We look for the biaxial strain in the (0001) plane at which the volume per atom of VAlHN2 (P-6m2) reaches 8.80 Å³, within 0.02 Å³, and answer this with PBEsol calculations in VASP 6.6.1. We restrict the search to -1, 0, +1 and +2 %, since the setup allows runs at these settings only.

Our first run uses +2 % and returns 9.12 Å³.

The result so far is too high. Since stretching a crystal usually gives it more volume, the search moves to 0 %, which gives 8.79 Å³.

This falls within the tolerance, which completes the search in two runs.